Finding the biaxial strain in the (001) plane that gives La2Se2O (P2_1/c) a target strain normal to the plane

The target here is a strain normal to the plane of 0.7 % for La2Se2O (P2_1/c), accepted within 0.1 %. Runs at different values of the biaxial strain in the (001) plane are calculated with PBEsol in VASP until one meets it. No run can be made at settings other than -1.6, -0.8, +0.8 and +1.6 %.

The search starts at +0.8 %, where the result is -0.7 %.

A result that is too low can be corrected with a known relation, namely that a crystal that is stretched in a plane usually gets thinner across it. Following it, the search continues at -0.8 %, which gives 0.7 %. That is close enough to the target of 0.7 %, and the search stops after two runs.